At which biaxial strain in the (100) plane does the volume per atom of HfPdSe4 (P2/m) reach 22.88 Å³, within 0.03 Å³? Calculations with rev-vdW-DF2 in VASP 6.6.1 answer this. The available settings are 0, +1, +2 and +3 %, and no others.

The calculation at 0 % comes first. It gives 22.67 Å³.

So far the value is too low. Since stretching a crystal usually gives it more volume, we move to +1 %. The result is 22.86 Å³.

The result is close enough to 22.88 Å³. The search ends after two runs.